Which of the crystals of space group R3m has the refractive index we want

Here is how I searched the 13 crystals of space group R3m for one with a refractive index of 2.858, to within 0.030. Each refractive index was calculated separately with r2SCAN in the unnamed plane-wave code. Earlier calculations give the band gap for every candidate, and I have collected these in the following table.

| candidate | band gap (eV) |
|---|---|
| KClO3 | 5.5 |
| YSc2InN4 | 1.1 |
| Be4CdSe2S3 | 2.6 |
| Tl3AsS3 | 1.3 |
| KNaNb2O6 | 2.8 |
| PbTiO3 | 2.6 |
| Zn3Cd2SeS4 | 1.7 |
| YSc2AlN4 | 0.6 |
| TaCu3SeS3 | 2.0 |
| ScAlSb2O6 | 3.7 |
| KNbO3 | 2.8 |
| HfPbO3 | 3.5 |
| CuCSN | 2.4 |

Since earlier results for crystals of space group R3m show that a larger band gap mostly comes with a lower refractive index, I let this guide the choice.

The search began with TaCu3SeS3, at 2.455. That is too low, so next I took a crystal with a smaller band gap: YSc2InN4, whose band gap is 1.1 eV. It gave 2.926. The last two results, joined by a straight line, point to a band gap of about 1.2 eV. Among the remaining crystals Tl3AsS3 is closest, with 1.3 eV, and it gave 2.870. That makes this crystal the one being looked for, and the search stops here.